**Finding the share of Sc replaced by In that gives YSc2N3 (Cmcm) the wanted volume per atom**

The question here is at which share of Sc replaced by In the volume per atom of YSc2N3 (Cmcm) reaches 14.908 Å³, within 0.050 Å³. We answer it with PBE calculations in the unnamed code. Only a fixed set of settings is available for runs, namely 0, 25, 50, 75 and 100 %.

The first run, at 75 %, gives 15.601 Å³. That is too high, and from one run we cannot tell which way to go, so the second run is at 50 %. It gives 15.332 Å³. Drawing a straight line through the last two results puts the target near 11 %. We run the closest setting, 0 %, and get 14.768 Å³. The target sits between 0 % and 50 %, so we go to 25 % and get 15.038 Å³. The search ends without a match. The target of 14.908 Å³ lies between the results for 0 % and 25 %, which are neighbouring settings, but neither result is within the tolerance. The closest is 25 % with 15.038 Å³. A straight line between the two results would reach the target at about 13 %.